# Strain along [110] under uniaxial stress as a means of setting the transverse strain of Na6MnCl8 (Fm-3m)

This entry records the search for the strain along [110] under uniaxial stress at which the transverse strain of Na6MnCl8 (Fm-3m) reaches -0.43 %, within 0.08 %. Each run is a MACE-MPA-0 calculation performed in MACE 0.3.16. Calculations are available only at the following settings: -3, -1.5, +1.5 and +3 %.

The first run, at -3 %, gives 0.78 %. So far the result is too high. It is known that a crystal that is stretched in one direction usually shrinks across it. The search therefore moves to -1.5 %, which yields 0.39 %.

Linear estimation from the two latest results suggests a setting of about +1.7 %. The nearest one available, +1.5 %, returns -0.38 %. The deviation from the target is within the tolerance, and the search stops here.